# Screening crystals of space group P3m1 for a target effective electron mass

I looked for an effective electron mass of 0.084 mₑ, within 0.010 mₑ, among 8 crystals of space group P3m1. Each candidate was calculated in turn, using PBE+D4 in VASP.

These are the band gaps from earlier calculations, one per candidate.

| candidate | band gap (eV) |
|---|---|
| Ga3InSe4 | 0.603 |
| Cd2BrCl3 | 2.864 |
| Ga3InSe2S2 | 0.939 |
| Ga3InS4 | 1.278 |
| Ca2BrCl3 | 4.983 |
| Ga3InTe2Se2 | 0.343 |
| Zn2BrCl3 | 3.211 |
| Mg2BrCl3 | 4.590 |

Earlier results for crystals of space group P3m1 show that those with a larger band gap mostly have a larger effective electron mass. I used that to pick the next candidate.

Cd2BrCl3 came first, with a result of 0.347 mₑ. Too high. Next was Ga3InS4, with a smaller band gap of 1.278 eV. The result was 0.182 mₑ. The value was too high, so the next candidate needed a smaller band gap. Ga3InSe4 has 0.603 eV. Its result was 0.093 mₑ. That matches 0.084 mₑ within the tolerance. This is the one. It took three runs.